### Strain along [0001] under uniaxial stress and the volume per atom of Ti5Ga4 (P6_3/mcm)

The question addressed here is at which strain along [0001] under uniaxial stress the volume per atom of Ti5Ga4 (P6_3/mcm) comes to 16.261 Å³, allowing a deviation of 0.010 Å³. Calculations with MACE-MPA-0, run in MACE, are used to answer it. Runs can be carried out at 0, +1, +2 and +3 % and at no other settings.

The search begins at 0 %, where the result is 16.068 Å³. The result up to here was too low. Given that stretching a crystal usually gives it more volume, the appropriate next setting was +1 %, and it gave 16.166 Å³.

According to a linear estimate based on the last two runs, the target is reached at about +2.0 %. The nearest available setting is +2 %, where the result is 16.266 Å³. With this the search was complete, since the result is within the tolerance.